Finding which of the crystals that contain aluminium reach a wanted density

This section asks which of 14 crystals that contain aluminium reaches a density of 6.5 g/cm³, to within 0.2 g/cm³. Candidates are calculated one by one with SevenNet-0 in SevenNet. The table below gives the known mean atomic mass for every candidate.

\begin{tabular}{lrr}
\hline
candidate & structure & mean atomic mass (u) \\
\hline
Ca2TaAlO6 & P4/mmm & 38 \\
AlGa3In2P6 & P3m1 & 54 \\
ScZr3HfAlN2 & P3m1 & 69 \\
Al2InBSbP3 & Pmm2 & 49 \\
Al2NiCuPt & P3m1 & 74 \\
NdAl3NiPd & P6\_3/mmc & 65 \\
AlGa3Bi2As2 & Cm & 100 \\
AlGa2InAs4 & Cm & 73 \\
TaAlO4 & Pbcn & 45 \\
Ba3HfAl2O8 & Cm & 55 \\
Al5AsP4 & I-4 & 33 \\
Al2Ga4AsN5 & P3m1 & 40 \\
RbKAl2Ge2O8 & P3 & 32 \\
Nb6AlGa & Pm-3 & 82 \\
\hline
\end{tabular}

Within crystals that contain aluminium, earlier results show a trend. Those whose mean atomic mass is higher mostly have a density that is higher. This trend guides which candidate is taken next.

Beginning with Al2NiCuPt, the calculated density is 8.3 g/cm³.

Since the result is too high, AlGa3In2P6 is chosen next for its lower mean atomic mass of 54 u. It yields 4.0 g/cm³.

A straight line through the last two results puts the target at a mean atomic mass of about 66 u. Of the crystals left, NdAl3NiPd comes nearest (65 u) and gives 6.2 g/cm³.

Line through the last two results: mean atomic mass ≈ 66 u. Nearest candidate left is ScZr3HfAlN2 at 69 u. It gives 6.5 g/cm³.

The result meets the target of 6.5 g/cm³ within the tolerance. This crystal is the one sought, and the search ends after four runs.